# Finding the biaxial strain in the (001) plane that gives MgCuSb (half-Heusler) a chosen in-plane stress

Our aim is an in-plane stress of 0.97 GPa for MgCuSb (half-Heusler), within 0.20 GPa, by choosing the biaxial strain in the (001) plane. We find the right setting through AM05 calculations done with SIESTA 5.4.2. Only the following settings can be computed: -1.5, -0.75, +0.75 and +1.5 %.

The first run, at -0.75 %, gives -0.93 GPa.
We know that more stretching needs more tensile stress. With the current value too low, this points to +1.5 % as the next setting, and the run there gives 1.68 GPa.
Fitting a straight line to the last two points, we expect the target at roughly +0.89 %. The closest available choice, +0.75 %, yields 0.90 GPa.
This is within the tolerance, so the search ends here.